Tuning the minimum direct gap of Ba3SrTa2O9 (P6_3/mmc) by biaxial strain in the (10-10) plane

Task: find the biaxial strain in the (10-10) plane at which Ba3SrTa2O9 (P6_3/mmc) has a minimum direct gap of 4.40 eV (tolerance 0.01 eV). Method: r2SCAN, in VASP. Restriction: the setting is limited to -2.4, -1.6, -0.8 and 0 %.

The first run is at 0 % and gives 4.44 eV. Since the first run already sat at an end of the range and came out too high, every remaining candidate lies on one side of it. Next: −1.6 %. Result: 4.37 eV.

A straight line through the last two runs reaches the target at about −0.91 %. The nearest available setting is −0.8 %, which gives 4.40 eV. The target is 4.40 eV, and this result is within the tolerance. Total: three runs.